For CdSe (zinc blende), the question is which thickness of a film with (110) faces gives an electron affinity of 4.20 eV, to within 0.02 eV. It is answered with LAK calculations in VASP. Structures come from an earlier relaxation with PBE. Only the following settings can be calculated: 6.6, 8.8, 11 and 13.2 Å.

Starting at 13.2 Å gives 4.38 eV. Too high at the first, end-of-range setting. That leaves settings on one side only. The next, 8.8 Å, gives 4.21 eV. That is close enough to 4.20 eV, and the search finishes here.